# Which value of the pressure gives FeNi4Ru3 (R-3m) the wanted lattice parameter c

Using CHGNet 0.3.0 in the chgnet package, we searched for the pressure at which FeNi4Ru3 (R-3m) has a lattice parameter c of 12.3680 Å, within 0.0060 Å. Only 0, 2.5, 5 and 7.5 GPa are available as settings for the runs.

The run at 0 GPa gives 12.4871 Å. The current result is too high. Because pressure usually shortens the lattice parameters, the search moved to 2.5 GPa, which gave 12.4447 Å. From a straight line through the last two results, the target lies at about 7.0 GPa. At 7.5 GPa, the closest setting, the value is 12.3694 Å. This meets the target within the tolerance. The search required three runs.